A search of crystals that contain selenium for a specified Fermi velocity

We sought, among 8 crystals that contain selenium, a crystal with a Fermi velocity of 3.87 ×10⁵ m/s to within 0.20 ×10⁵ m/s. Candidates were calculated one after another with LAK using VASP 6.6.1. These calculations were performed on structures relaxed earlier with PBEsol. The mean atomic mass of each candidate is already known and is listed below.

<table>
<tr><th>candidate</th><th>structure</th><th>mean atomic mass (u)</th></tr>
<tr><td>InAuSe2</td><td>P3m1</td><td>117</td></tr>
<tr><td>CdSnTeSe</td><td>P4/mmm</td><td>109</td></tr>
<tr><td>HgSnTeSe</td><td>P4/mmm</td><td>131</td></tr>
<tr><td>Zn2TeSe</td><td>P-6m2</td><td>84</td></tr>
<tr><td>ZrAgTeSe</td><td>R3m</td><td>101</td></tr>
<tr><td>AlAuSe2</td><td>P3m1</td><td>95</td></tr>
<tr><td>NaTiSe2</td><td>R-3m</td><td>57</td></tr>
<tr><td>VCuSeS</td><td>Pmm2</td><td>56</td></tr>
</table>

The choice of candidates was guided by earlier results for crystals that contain selenium, in which a higher mean atomic mass mostly goes with a higher Fermi velocity.

For AlAuSe2, the first candidate, the calculation yields 2.69 ×10⁵ m/s. To raise the result, we selected a crystal with a higher mean atomic mass: CdSnTeSe, at 109 u. Its calculation yields 7.66 ×10⁵ m/s. Linear estimation from the two most recent results points to a mean atomic mass of about 98 u. Among the remaining crystals, ZrAgTeSe, with 101 u, is closest and gave 3.97 ×10⁵ m/s. With the tolerance met, this crystal is identified as the one sought.